### A crystal with the wanted maximum zone-centre phonon frequency without LO shift among crystals of two elements

Among 13 crystals of two elements, I look for one with a maximum zone-centre phonon frequency without LO shift of 988.3 cm⁻¹, within 70.0 cm⁻¹, calculating one candidate at a time with vdW-DF3-opt1 in Quantum ESPRESSO.

The table below lists the mean atomic mass of each candidate, which is already known.

| candidate | mean atomic mass (u) |
|---|---|
| SiO2 (Pa-3) | 20.03 |
| Pd2Si (antifluorite) | 80.31 |
| Ti3Sn (Cu3Au type) | 65.58 |
| TaPd (CsCl type) | 143.69 |
| WO3 (P4/nmm) | 57.96 |
| SrC2 (C2/m) | 37.21 |
| Pt2Si (antifluorite) | 139.41 |
| InN (wurtzite) | 64.41 |
| GaAs (zinc blende) | 72.32 |
| CaF2 (fluorite) | 26.02 |
| SiTe2 (Ibam) | 94.43 |
| BaC2 (C2/m) | 53.78 |
| HfSe2 (CdI2 type) | 112.14 |

Earlier results for crystals of two elements show that those with a higher mean atomic mass mostly have a lower maximum zone-centre phonon frequency without LO shift, and I use that to guide the choice.

For Pt2Si, the first candidate, the maximum zone-centre phonon frequency without LO shift comes out at 325.9 cm⁻¹.

The value is too low. Next is SiTe2, with a lower mean atomic mass of 94.43 u, and it gives 391.7 cm⁻¹.

That is too low, so I take a crystal with a lower mean atomic mass next: BaC2, whose mean atomic mass is 53.78 u. It gives 1864.2 cm⁻¹.

The linear estimate from the last two results points to a mean atomic mass of about 77.96 u. Pd2Si is nearest among those left, with 80.31 u, and comes out at 317.9 cm⁻¹.

From the last two results, a straight line gives about 68.81 u for the mean atomic mass. I take Ti3Sn (65.58 u), the nearest candidate left, and get 243.2 cm⁻¹.

The result for Ti3Sn moves away from the target, against the rule of thumb, so the mean atomic mass is not all that counts. Since the result lies below the target, I pick WO3, whose mean atomic mass is lower at 57.96 u. It gives 1037.2 cm⁻¹.

The search ends with WO3 at 1037.2 cm⁻¹, after six runs.